The mean nearest-neighbour distance of crystals that contain germanium and the search for a match

This search runs through 12 crystals that contain germanium, one calculation at a time, until one has a mean nearest-neighbour distance of 2.5898 Å, within 0.0300 Å. All calculations use PBE in SIESTA. The mean atomic mass of every candidate is already known and is listed in the table below.

```
candidate   structure  mean atomic mass (u)
Si2GeSn3N8         Pm                  42.6
Ge2SiN4           R3m                  32.8
ZrHfCo4Ge4       Cmmm                  79.6
HfSi4GeN8         I-4                  34.0
Li4Cu2GeSb      P-4m2                  43.7
Ni3PtSiGe3         Pm                  77.1
TiCoNi2Ge4         Pm                  64.3
CaGe2O5           P-1                  33.2
Si3Ge2Sn3          Cm                  73.2
Ta4Si3Ge         Cmmm                 110.1
SiGe2SnS8          C2                  45.7
GeSe        rock salt                  75.8
```

In earlier results for crystals that contain germanium, the mean atomic mass and the mean nearest-neighbour distance have mostly risen together, so that a higher mean atomic mass meant a larger mean nearest-neighbour distance. The search follows this trend. The first candidate is Ge2SiN4, whose mean nearest-neighbour distance comes out at 1.8956 Å. To bring the value up toward the target, we take ZrHfCo4Ge4, with a higher mean atomic mass of 79.6 u. Its result is 2.4486 Å. The result is below the target. Turning to a crystal with a higher mean atomic mass, we pick Ta4Si3Ge (110.1 u) and get 2.6075 Å. The value now falls within the accepted range around the target, so this is the crystal the search was after.